Target: change in volume per atom of 6.6 %, within 0.1 %, among 11 point defects in crystals that contain sulfur. Method PBE+D3(BJ), program unnamed, one candidate per run.

Values of distance to the site's neighbours for the candidates are known from earlier calculations and are given in the following table.

```
candidate   crystal structure                      defect  mean distance to neighbours (Å)
WMo3SeS7                 P3m1  Cl-doped, cell of 48 atoms                             2.51
NbVW2S8                  Pmm2  Cl-doped, cell of 24 atoms                             2.47
NbMo3S8                 P-6m2                     12.5% P                             2.42
WSeS                       Pm                      25% Bi                             2.93
NbW2MoS8                 Pmm2  As-doped, cell of 48 atoms                             2.55
Ti3SeS5                  P3m1  As-doped, cell of 36 atoms                             2.58
PtSeS                    P3m1                    16.7% Cl                             2.58
Pt3Se4S2                 P3m1   P-doped, cell of 36 atoms                             2.42
Pt3SnSe6S2               P3m1  As-doped, cell of 48 atoms                             2.52
HfSnS4                  P-3m1                    11.1% Sb                             2.60
TiTaMo2S8                Pmm2  Cl-doped, cell of 48 atoms                             2.49
```

Earlier results for point defects in crystals that contain sulfur show that those with a larger distance to the site's neighbours mostly have a larger change in volume per atom. This trend, which holds for point defects in crystals that contain sulfur, was used to guide the choice.

The search begins with As-doped NbW2MoS8, which gives 0.0 %.

The value falls short of the target. A larger distance to the site's neighbours is chosen, that of HfSnS4 with 11.1% Sb (2.60 Å), giving 0.4 %.

Since the result is too low, WSeS with 25% Bi follows, its distance to the site's neighbours being larger at 2.93 Å. It gives 6.5 %.

With this result the search ends, since this crystal is the one being looked for.